### Finding the strain along [010] under uniaxial stress at which NiCu3Ag2Sn2 (Pm) reaches a target mean nearest-neighbour distance

The goal is a mean nearest-neighbour distance of 2.6404 Å for NiCu3Ag2Sn2 (Pm), within 0.0030 Å, by adjusting the strain along [010] under uniaxial stress. The runs below were done with PET-OMat-S in UPET 0.3.1. Of all the settings one might want, only -4.5, -3, -1.5 and 0 % can actually be computed.

The first calculation is at −1.5 % and yields 2.6784 Å. The value so far is too high. Since stretching a crystal usually moves its atoms apart, the next setting to try is −4.5 %, which gives 2.6406 Å. This result is close enough to 2.6404 Å, and the search ends after two runs.